# Finding a match for a specified maximum zone-centre phonon frequency without LO shift among crystals of two elements

The goal was to identify which of 8 crystals of two elements has a maximum zone-centre phonon frequency without LO shift of 727.0 cm⁻¹ to within 20.0 cm⁻¹. For this purpose, the maximum zone-centre phonon frequency without LO shift was calculated with WC in SIESTA 5.4.2, one candidate after another.

Values of the volume per atom for all candidates are available from earlier calculations and are listed below.

| candidate | structure | volume per atom (Å³) |
|---|---|---|
| NiRu | P4/mmm | 12.00 |
| AlN | wurtzite | 10.54 |
| Ag3Sn | Cu3Au type | 18.48 |
| InP | zinc blende | 25.89 |
| SnSb | P4/mmm | 28.84 |
| TiAg | CsCl type | 16.98 |
| BP | wurtzite | 11.82 |
| GaFe3 | Cu3Au type | 11.83 |

The choice of candidates was guided by earlier results for crystals of two elements, in which a larger volume per atom mostly goes together with a lower maximum zone-centre phonon frequency without LO shift.

For the first candidate, NiRu, we obtain a maximum zone-centre phonon frequency without LO shift of 230.8 cm⁻¹. The value falls short of the target, and we therefore selected AlN, whose volume per atom of 10.54 Å³ is smaller. Its calculation gives 716.8 cm⁻¹. Its value matches the target of 727.0 cm⁻¹ within the tolerance, so this is the crystal that was sought.